## Which pressure brings Al7GaN8 (P3m1) to the wanted density

The question was at which pressure the density of Al7GaN8 (P3m1) reaches 3.68 g/cm³, within 0.01 g/cm³. I answered it with PET-OMat-S+D3(BJ) calculations in UPET. Keep in mind that the calculations can only be done at 0, 1.5, 3 and 4.5 GPa.

The first run, at 0 GPa, gave 3.65 g/cm³.

With the current value too low, and given that pressure raises the density, the sensible next step was 1.5 GPa. It produced 3.68 g/cm³.

With that, the target of 3.68 g/cm³ is met within the tolerance, and the search is done.